## Which of the sheets that contain selenium has the wanted density of states near the Fermi level

There are 10 sheets that contain selenium to choose from. We look for one with a density of states near the Fermi level of 0.19 states/eV per atom, within 0.02 states/eV per atom, calculating one candidate at a time with PBE+D3(BJ) in GPAW 26.7.0. For each candidate, the mean nearest-neighbour distance is already known from previous calculations. The table below shows these values.

| candidate | form | mean nearest-neighbour distance (Å) |
|---|---|---|
| TiPtTe2Se2 | single layer | 2.613 |
| Hf2VSe6 | single layer | 2.593 |
| Hf4Te4SeS3 | single layer | 2.664 |
| TaMoSe4 | 2 layers | 2.554 |
| Hf3Te3Se2S | single layer | 2.694 |
| TaSeS | parallel, Se over S | 2.512 |
| HfTaVSe6 | 2 layers | 2.563 |
| HfTiTe2Se2 | 2 layers | 2.659 |
| HfSnTeSe3 | single layer | 2.719 |
| NiPtSe2 | single layer | 2.371 |

Among sheets that contain selenium, a larger mean nearest-neighbour distance has in earlier results mostly gone together with a lower density of states near the Fermi level. The search draws on this tendency.

1. A first calculation for Hf2VSe6 gives a density of states near the Fermi level of 0.50 states/eV per atom.
2. The value lies above the target. A larger mean nearest-neighbour distance is called for, and HfSnTeSe3, at 2.719 Å, gives 0.19 states/eV per atom.

This meets the target of 0.19 states/eV per atom within the tolerance. The crystal sought has been found after two runs.